For Si2GeN4 (Pm), the biaxial strain in the (001) plane is varied until the density is 3.842 g/cm³ within 0.007 g/cm³. All runs use PET-MAD-S 1.6 in UPET 0.3.1. Calculations can be run at 0, +1, +2 and +3 % only.

At 0 % the result is 3.989 g/cm³.

The current value is too high. It is known that stretching a crystal usually lowers its density. The next setting is therefore +2 %, giving 3.891 g/cm³.

The last two runs, joined by a straight line, put the target at about +3.0 %. The run at +3 %, nearest available, gives 3.843 g/cm³.

That is close enough to the target, so the search stops here.